The question here: at what strain along [010] under uniaxial stress does the volume per atom of In3AsP2 (C222) reach 27.514 Å³, within 0.009 Å³? We answer it with PBE calculations in VASP. Only the settings 0, +0.5, +1 and +1.5 % can actually be computed here.

We start at 0 % and get 27.454 Å³.

The current value is too low. From physics, stretching a crystal usually gives it more volume, so the search moves on to +0.5 %. The result is 27.498 Å³.

Still short of the target, so we push on to +1 %, which gives 27.541 Å³.

So the search ends without a match. Between +0.5 % and +1 % the result crosses 27.514 Å³, yet both results miss the tolerance. We report +0.5 %, which gives 27.498 Å³, as the closest. A linear estimate puts the target at about +0.69 %.